# Finding the pressure at which Na4SiGeO6 (Cm) reaches a target volume per atom

Calculations with PBE in Quantum ESPRESSO are used to determine the pressure at which the volume per atom of Na4SiGeO6 (Cm) equals 13.30 Å³, within a tolerance of 0.08 Å³. The setup permits calculations at 0, 3, 6 and 9 GPa, and no other values can be chosen.

At 0 GPa, the calculation yields 13.94 Å³. It is known that pressure lowers the volume per atom. With the present value too high, the search therefore continues with 3 GPa, and the result is 13.30 Å³. With this value the target of 13.30 Å³ is met within the tolerance, and the search is finished.